### Choosing among crystals of four elements to match a set mean nearest-neighbour distance

The question here is which of 14 crystals of four elements has a mean nearest-neighbour distance of 2.27 Å, to within 0.04 Å. We calculate the mean nearest-neighbour distance for one candidate at a time with vdW-DF3-opt2 in Quantum ESPRESSO 7.5.

We already have the mean atomic mass for all the candidates. It is given in the table below.

| candidate | structure | mean atomic mass (u) |
|---|---|---|
| Al3Ga2InN6 | P3m1 | 34.9 |
| Ba2Sr2CaO5 | Cm | 57.0 |
| H4CN2O | P2_12_12 | 7.5 |
| Sc2AlB3N6 | P31m | 19.4 |
| ZrTa2MoSi2 | Fmm2 | 100.9 |
| Ga2In4Sb3As3 | P3m1 | 99.1 |
| GaCd2AgS4 | I-42m | 66.3 |
| In2CdSiAs4 | I-42m | 83.7 |
| BeAg2PbS4 | I-42m | 70.0 |
| Zn2GaAgS4 | I-42m | 54.6 |
| AlBSbN | P3m1 | 43.4 |
| Ba3Zr2TiO9 | P-3m1 | 52.4 |
| TiNb2GeC4 | P3m1 | 44.3 |
| Ba3Zr2PbO9 | P-3m1 | 63.0 |

Among crystals of four elements, a higher mean atomic mass has mostly gone with a larger mean nearest-neighbour distance in earlier results. We use this to choose the next candidate. We start with Ga2In4Sb3As3, which gives 2.65 Å. Too high, then, so we look for a lower mean atomic mass and pick BeAg2PbS4 (70.0 u). The result is 2.27 Å. The target is reached with BeAg2PbS4, at 2.27 Å. The search took two runs.